Calculations with PBE (VASP 6.6.1) are used to find the strain along a shortest lattice vector under uniaxial stress that brings the mean nearest-neighbour distance of PtSnSeS3 (single layer) to 2.4556 Å, within 0.0004 Å. Calculations are available only at the following settings: 0, +1.5, +3 and +6 %.

Starting at 0 %, the calculation returns 2.4549 Å.
The result so far is too low. Given that stretching a crystal usually moves its atoms apart, +1.5 % is chosen next and yields 2.4567 Å.
No available setting reproduces 2.4556 Å within the tolerance. The results for 0 % and +1.5 %, which are neighbours, lie on either side of it. Of the two, 0 % is closer, at 2.4549 Å. A linear estimate between them gives about +0.6 %.